Targeting a specified mean nearest-neighbour distance in Al5B2As5P2 (R3m) through control of biaxial strain in the (0001) plane

The question addressed is which biaxial strain in the (0001) plane brings the mean nearest-neighbour distance of Al5B2As5P2 (R3m) to 2.303 Å, within 0.001 Å. Answers are obtained from r2SCAN calculations carried out in VASP 6.6.1. Within this study, a crystal can be evaluated at 0, +1, +2 and +3 % only.

Starting at 0 %, one obtains 2.279 Å. The result up to this point is too low. Given that stretching a crystal usually moves its atoms apart, the setting +2 % is examined next. It gives 2.295 Å. A linear estimate from the two latest runs gives approximately +3.0 %. The nearest available setting is +3 %, where the result is 2.302 Å. This agrees with the target of 2.303 Å within the tolerance, and the search ends after three runs.